Which of 12 crystals that contain magnesium has a mean nearest-neighbour distance of 2.5901 Å, within 0.0400 Å? The mean nearest-neighbour distance is calculated with HSE06 in the unnamed code, one candidate at a time. Already available for every candidate is its mean atomic mass:

| candidate | mean atomic mass (u) |
|---|---|
| MgF2 (rutile) | 20.8 |
| MgCdS2 (P-4m2) | 50.2 |
| MgCd3S4 (P-43m) | 61.2 |
| MgO (rock salt) | 20.2 |
| Mg2ZnCdO4 (P3m1) | 36.3 |
| Mg7Zn (P-6m2) | 29.4 |
| MgS (zinc blende) | 28.2 |
| Mg2Ge3 (C2/m) | 53.3 |
| Mg3CdS4 (P-43m) | 39.2 |
| MgS (wurtzite) | 28.2 |
| MgZnSe2 (R3m) | 61.9 |
| Mg2C (antifluorite) | 20.2 |

Among crystals that contain magnesium, a higher mean atomic mass has mostly gone with a larger mean nearest-neighbour distance in earlier results, and the search uses this. MgO comes first and gives 2.1007 Å. Too low, so next comes a crystal with a higher mean atomic mass: Mg3CdS4, at 39.2 u. It gives 2.4651 Å. A straight line through the last two results gives a target mean atomic mass of about 45.7 u. MgCdS2, at 50.2 u, is the closest one left and yields 2.4783 Å. Below the target. Next is Mg2Ge3, whose mean atomic mass is higher at 53.3 u, with a result of 2.8695 Å. The search for the target of 2.5901 Å ends without a result. Based on the results and the guiding rule, the mean atomic mass should be between 50.2 u and 53.3 u. None of the untried candidates has a value there. The best result was 2.4783 Å, for MgCdS2.